Target: a shortest interatomic distance of 1.895 Å ± 0.001 Å for AlN (zinc blende), by adjusting the shear strain ε_xy. Calculations: PBE, the unnamed code. Runs are restricted to 0, +0.29, +0.57, +0.86, +1.14, +1.43, +1.71 and +2 %, and no other settings can be requested.

We start at 0 % and obtain 1.907 Å. +0.57 % is tried next and gives 1.903 Å. It was the only direction left, because the first run used an extreme setting and its value was too high.

A straight line through the two latest runs hits the target near +1.71 %, so the next run is at +1.71 %. It gives 1.897 Å. A straight line through the last two runs reaches the target at about +2.09 %. The nearest available setting is +2 %, which gives 1.895 Å. The result lies within the tolerance, and the search ends after four runs.